### How the volume per atom of HfTi2NbO8 (Cmm2) depends on pressure: status of the search

My target is a volume per atom of 11.119 Å³ for HfTi2NbO8 (Cmm2), with a tolerance of 0.030 Å³. I vary the pressure and calculate each setting with PET-OMat-S in UPET. For this question I am limited to the settings 0, 2.5, 5 and 10 GPa, and I cannot place runs between them.

My first calculation was at 0 GPa. The result is 11.626 Å³. The value so far was too high. Since pressure lowers the volume per atom, I moved to 2.5 GPa, on the side this points to, and obtained 11.484 Å³. Drawing a straight line through the last two results, I estimate the target at roughly 8.9 GPa. I ran the closest available setting, 10 GPa, and got 11.121 Å³. That is close enough to the target of 11.119 Å³, and the search ends here.

The following table gathers the runs discussed above, listed in the sequence in which I performed them.

| pressure (GPa) | volume per atom (Å³) |
|---|---|
| 0 | 11.626 |
| 2.5 | 11.484 |
| 10 | 11.121 |